### Share of Se replaced by Te needed for a chosen band gap in Ga2SeS (single layer)

We look for the share of Se replaced by Te at which Ga2SeS (single layer) has a band gap of 3.1 eV, within 0.1 eV. The runs use GLLB-SC in GPAW. Geometries were taken from an earlier relaxation with r2SCAN. The available settings are 0, 25, 50, 75 and 100 %. No other settings can be run.

Starting at 75 % yields 2.1 eV. The value is too low, but the direction is not yet known. A second run at 100 % gives 1.8 eV.

The last step went the wrong way. We go to the other side, to 50 %, and get 2.3 eV. Still short of the target. We go on to 25 %, which gives 3.1 eV. This lies within the tolerance of the target. The search took four runs.